**Setting the volume per atom of SiGe3 (P-4m2) by varying the biaxial strain in the (001) plane**

At what biaxial strain in the (001) plane does the volume per atom of SiGe3 (P-4m2) reach 23.688 Å³, to within 0.040 Å³? We answer this with SevenNet-l3i5 calculations in SevenNet. Calculations are available only at 0, +1.2, +2.4 and +3.6 %, so the answer has to be one of these settings.

At 0 %, the starting point, the result is 22.816 Å³.

At present the result is too low. We know that stretching a crystal usually gives it more volume, and this points towards +2.4 %. That setting gives 23.379 Å³.

A linear estimate based on the last two results gives about +3.7 %. The closest setting available is +3.6 %, and there the result is 23.661 Å³.

This lies within the tolerance, so 23.688 Å³ counts as reached after three runs in total.